Determination of the pressure at which BaSrZr2O6 (Imm2) reaches a target lattice parameter b

Target: lattice parameter b of BaSrZr2O6 (Imm2) equal to 8.0847 Å, tolerance 0.0100 Å. Variable: pressure. Method: rigid-ion Morse. Program: LAMMPS. Runs are available only at the following settings: 0, 4, 8 and 16 GPa.

Starting at 0 GPa, the result is 8.3330 Å. As pressure usually shortens the lattice parameters, a value that is too high indicates on which side to continue. The next run uses 4 GPa and yields 8.2588 Å. A straight line through the two most recent results crosses the target at approximately 13.4 GPa. Calculated at 16 GPa: 8.0780 Å. This meets the target within the tolerance, which concludes the search.

Runs, in chronological order:

```
pressure (GPa)	b (Å)
0	8.3330
4	8.2588
16	8.0780
```